We want to find the biaxial strain in the (001) plane at which B2AsN (P-4m2) has a maximum zone-centre phonon frequency without LO shift of 884.0 cm⁻¹, give or take 0.8 cm⁻¹. The runs use HSE06 in the unnamed code. Keep in mind that calculations can be run only at 0, +0.5, +1 and +1.5 %, so the answer has to be one of these settings.

We start at +1.5 % and obtain 873.2 cm⁻¹. Because the first run already sat at the end of the range and came out too low, every remaining setting lies on one side of it. We therefore continued with +1 % and obtained 878.4 cm⁻¹.

Following a straight line through the last two runs leads to roughly +0.46 %. The closest available setting, +0.5 %, yields 883.6 cm⁻¹. That is close enough to the target of 884.0 cm⁻¹, and the search stops after three runs.